## A crystal with a set band gap among crystals of space group R-3m

Which of 9 crystals of space group R-3m has a band gap of 0.987 eV, within 0.200 eV? The band gap is calculated with WC in Elk, one candidate at a time. The crystal structures were relaxed beforehand with PBEsol.

The mean atomic mass is already known for every candidate:

```json
[
  {"candidate": "RhPb", "mean atomic mass (u)": 155.1},
  {"candidate": "KLaO2", "mean atomic mass (u)": 52.5},
  {"candidate": "Ba2NCl", "mean atomic mass (u)": 81.0},
  {"candidate": "Nb4CNO2", "mean atomic mass (u)": 53.7},
  {"candidate": "KYO2", "mean atomic mass (u)": 40.0},
  {"candidate": "Bi", "mean atomic mass (u)": 209.0},
  {"candidate": "KScO2", "mean atomic mass (u)": 29.0},
  {"candidate": "NaInF4", "mean atomic mass (u)": 35.6},
  {"candidate": "YInN2", "mean atomic mass (u)": 57.9}
]
```

For crystals of space group R-3m, earlier results show mean atomic mass and band gap mostly moving in opposite directions. A higher mean atomic mass therefore points to a smaller band gap.

The first run, on RhPb, yields 0.000 eV. The value falls short of the target, which points to a lower mean atomic mass. YInN2, with 57.9 u, gives 1.648 eV. A straight line through the last two results puts the target at a mean atomic mass of about 96.9 u. Of the remaining candidates, Ba2NCl comes nearest, at 81.0 u, and gives 0.896 eV. This crystal is the one sought, and the search ends.